**Finding the strain along [100] under uniaxial stress that gives Ti3NbO8 (C2/m) a chosen transverse strain**

At what strain along [100] under uniaxial stress does the transverse strain of Ti3NbO8 (C2/m) reach -0.9 %, within 0.1 %? We answer this with calculations using MACE-MPA-0 in MACE. Only the following settings are available for runs: -2.4, -1.2, +1.2 and +2.4 %.

At +1.2 %, the starting point, the result is -0.4 %. Our current result is too high. We know that a crystal that is stretched in one direction usually shrinks across it, and this tells us to move to +2.4 %. There the value is -0.9 %. We have reached the target of -0.9 % within the tolerance, which ends the search.